## Maximum zone-centre phonon frequency without LO shift across crystals of space group Pm: locating a target value

Which of 11 crystals of space group Pm reaches a maximum zone-centre phonon frequency without LO shift of 353.31 cm⁻¹, to within 20.00 cm⁻¹? Candidates are calculated in turn with MACE-MPA-0 in MACE 0.3.16. Earlier calculations provide the volume per atom of all candidates, as summarized below.

```
candidate	volume per atom (Å³)
NaLiSc2Hf4O12	11.915
CoNi2RuGe4	14.048
Ga3In3Sb2As4	28.785
NiAg2PtSi4	17.130
Pt3IrSi2Ge2	15.780
Co2NiRuGe4	13.944
Pt3IrSi3Ge	15.392
Mg3Cu5O8	11.885
Ga3In4BN8	12.888
TaNb2AsO10	13.964
HfSi2Ge3N8	12.616
```

Earlier results for crystals of space group Pm show that those with a larger volume per atom mostly have a lower maximum zone-centre phonon frequency without LO shift, and this guides the choice of candidates.

For Mg3Cu5O8, the first candidate, the result is 528.03 cm⁻¹. This is too high, so a crystal with a larger volume per atom is next: Pt3IrSi2Ge2, with 15.780 Å³. It gives 363.60 cm⁻¹. This is the crystal that matches 353.31 cm⁻¹, found after two runs.